Among 11 crystals that contain selenium, we look for an effective hole mass of 0.859 mₑ, within 0.030 mₑ. Calculations with PBE+D3(BJ) in the unnamed plane-wave code test the candidates one after another.

We start from earlier calculations. They give the following minimum direct gap for the candidates.

```
candidate          minimum direct gap (eV)
Ga3In3Te4Se2 (Cm)                      0.4
ZrPtSe2S2 (P2/m)                       0.6
Sn3Se2S4 (P-3m1)                       0.9
Lu2SeS2 (P-3m1)                        1.9
WMoTe2Se2 (P-6m2)                      0.5
Mo3Se5S (Cm)                           1.4
In4TeSeS2 (Cm)                         0.5
In3TeSeS (Cm)                          0.4
W2Mo2SeS7 (Pm)                         1.3
In8Se5S3 (Pm)                          0.5
ZnSnSe2 (R3m)                          0.5
```

The choice is guided by earlier results. In crystals that contain selenium, a larger minimum direct gap mostly comes with a larger effective hole mass. For In8Se5S3, the first candidate, the calculation gives 0.175 mₑ. That is too low. So a crystal with a larger minimum direct gap comes next: Mo3Se5S, whose minimum direct gap is 1.4 eV. It gives 0.864 mₑ. Close enough. This is the crystal with a result near 0.859 mₑ, and no more candidates are needed.